Among 12 crystals of space group Immm, a crystal with a maximum zone-centre phonon frequency without LO shift of 347.40 cm⁻¹, within 20.00 cm⁻¹, is sought. The candidates are calculated individually with PET-OMat-S in UPET 0.3.1. Previous calculations give the following volumes per atom for the candidates.

```
candidate  volume per atom (Å³)
ZrW2N3                    10.92
Co4NiSi10                 12.84
La5As4P                   29.30
Ti3WO8                    11.12
VCu2                      12.24
CoW3Si8                   13.39
Ni2Cu3                    11.29
Hf4NbN5                   11.53
Sn3SeS2                   25.90
Ag2Mo                     16.79
AlMo3                     15.54
CoNi2Ge6                  15.35
```

In earlier results for crystals of space group Immm, the volume per atom and the maximum zone-centre phonon frequency without LO shift mostly move in opposite directions, so that a larger volume per atom tends to accompany a lower maximum zone-centre phonon frequency without LO shift. This informs the choice of candidate. The search starts with CoW3Si8, and the result is 428.52 cm⁻¹. The last value being too high, AlMo3 follows, with a larger volume per atom of 15.54 Å³. It returns 351.05 cm⁻¹. With this result inside the tolerance, the crystal is identified and the search stops.